Calculations with PBEsol in VASP were used to find the strain along [110] under uniaxial stress giving Ba2SnO4 (I4/mmm) an onset of strong absorption of 3.943 eV, within 0.005 eV. The set of settings was fixed in advance at -1, 0, +1 and +2 %, so runs could be made at these values only.

The run at +1 % came first and gave 3.971 eV. The result exceeded the target, but a single run gave no direction. A second run at +2 % gave 3.943 eV. This was close enough to 3.943 eV, and the search was closed after two runs.